Problem: find a crystal among 13 crystals of space group I-42d with a band gap of 3.986 eV, within 0.100 eV. Method: calculate the band gap with PBE0@PBE in GPAW 26.7.0, candidate by candidate. All crystal structures had first been relaxed with PBE, and the calculations start from these.

The mean atomic mass of every candidate is already known and is listed below.

| candidate | mean atomic mass (u) |
|---|---|
| BeSiN2 | 16.28 |
| LiAgF2 | 38.20 |
| SiO2 | 20.03 |
| AlAgTe2 | 97.51 |
| AgBS2 | 45.70 |
| SnSe2 | 92.22 |
| MgSiN2 | 20.10 |
| HfS2 | 80.87 |
| SiSe2 | 62.01 |
| GaAgTe2 | 108.20 |
| Hf2GeN4 | 69.38 |
| GeSe2 | 76.86 |
| AlAgSe2 | 73.20 |

In crystals of space group I-42d, as earlier results show, the band gap is mostly smaller where the mean atomic mass is higher. This points to which candidate to take.

First, AlAgTe2 is calculated. The result is 2.531 eV.

To bring the value up, we pick a crystal whose mean atomic mass is lower: Hf2GeN4, at 69.38 u. The result is 3.548 eV.

The linear estimate from the last two results is a mean atomic mass of about 57.27 u. Of the crystals left, SiSe2, at 62.01 u, is nearest, and it gives 4.082 eV.

This is the crystal we were looking for, so the search ends here.